The volume per atom of Sr3SnO (Pm-3m) should come to 27.250 Å³, within 0.030 Å³. Calculations in VASP 6.6.1 with PBE show at which strain along [110] under uniaxial stress this happens. Runs are possible only at -3, -2, -1 and 0 %.

Starting at 0 %, the calculation returns 27.788 Å³. The current result is too high. It is known that stretching a crystal usually gives it more volume. This points to -2 %, which gives 27.439 Å³.

The linear estimate from the last two runs is about -3.1 %. We run at -3 %, the closest available setting, and get 27.261 Å³. The result is close enough to the target of 27.250 Å³. The search stops here.